We set out to find which biaxial strain in the (0001) plane gives Cu (hcp) a Fermi velocity of 9.779 ×10⁵ m/s, within 0.004 ×10⁵ m/s, by calculating with PBE in CP2K 2026.2. Only certain settings are open to the calculations here, namely -0.8, 0, +0.8 and +1.6 %.

Starting at 0 %, we obtain 9.825 ×10⁵ m/s. The result lies above the target. To learn which way to move, we need a second point, so the next run is at +0.8 %. It comes out at 9.796 ×10⁵ m/s.

A linear estimate from the last two runs points to roughly +1.27 %, so the next run is at +1.6 %, the nearest available, giving 9.778 ×10⁵ m/s. That lies within the tolerance, and no further runs are needed.